Question: at which biaxial strain in the (0001) plane does the density of CdCN2 (R-3m) come to 4.900 g/cm³, within 0.007 g/cm³? I answer it with PBEsol calculations in the unnamed code. I can only run the calculation at -1, -0.5, 0, +0.5 and +1 %.

First run, at +1 %: 4.795 g/cm³. The value so far is too low. Since stretching a crystal usually lowers its density, I moved to 0 %, which gave 4.862 g/cm³. A straight line through the last two runs reaches the target at about -0.57 %. The nearest setting available is -0.5 %, which gives 4.896 g/cm³. That is within the tolerance, so I stop here.